Among 11 crystals of space group Amm2, a crystal with a density of 4.025 g/cm³, to within 0.200 g/cm³, was sought. Candidates were calculated one after another with vdW-DF-cx, using SIESTA.

The candidates are listed below together with their mean atomic mass, which was known in advance.

| candidate | mean atomic mass (u) |
|---|---|
| Ni3Cu3Sn2 | 76 |
| NbWSi4 | 65 |
| ZnSnO3 | 46 |
| AlGa3B2N6 | 28 |
| NiAgPdSn | 98 |
| HfPN3 | 50 |
| TiPN3 | 24 |
| Ni5AgSn2 | 80 |
| ZnSiO3 | 28 |
| NbSe2F | 67 |
| ZnGeO3 | 37 |

Earlier work on crystals of space group Amm2 had shown a general tendency for a higher mean atomic mass to accompany a higher density, and the search followed this tendency.

1. For NiAgPdSn, the first candidate, the calculated density was 10.267 g/cm³.
2. As the value exceeded the target, the next candidate was ZnSnO3, whose mean atomic mass was lower at 46 u. The result was 4.610 g/cm³.
3. A straight line through the last two results put the target at a mean atomic mass of about 41 u. Of the candidates left, ZnGeO3 came nearest, at 37 u, and it gave 4.335 g/cm³.
4. Being too high, the result led to the choice of AlGa3B2N6, a crystal with a lower mean atomic mass of 28 u, which yielded 3.922 g/cm³.

The crystal was therefore the one sought, and the search concluded.